# Finding the pressure that gives SiO2 (P3_221) a chosen density

At which pressure does the density of SiO2 (P3_221) come to 2.474 g/cm³, within 0.020 g/cm³? We determine this with PBE in the unnamed code. Only the settings 0, 1.5, 3 and 6 GPa are open to calculation.

A first calculation at 6 GPa gives 2.840 g/cm³. So far the result is too high, and pressure raises the density. The search therefore continues with 3 GPa and obtains 2.686 g/cm³. The last two runs, joined by a straight line, point to about -1.1 GPa. At 0 GPa, the nearest available setting, the result is 2.487 g/cm³. The value falls within the tolerance, and the search concludes here.